Finding the pressure that gives TaAsO4 (Cmmm) a chosen minimum direct gap

Our goal: tune the pressure until the minimum direct gap of TaAsO4 (Cmmm) comes to 0.940 eV, to within 0.008 eV. Each run is a PBEsol calculation done in GPAW 26.7.0. The settings we can run are 0, 1.5, 3 and 4.5 GPa, and those are the only ones available to us.

The first run is at 0 GPa, and it gives 0.993 eV. Since the first run sat at one end of the range and its value was already too high, there is only one direction left to go. So we move to 1.5 GPa, which gives 0.935 eV.

This one is on target: 1.5 GPa gives 0.935 eV. In all, we needed two runs. For the record, an interpolation between runs puts exactly 0.940 eV at roughly 1.37 GPa.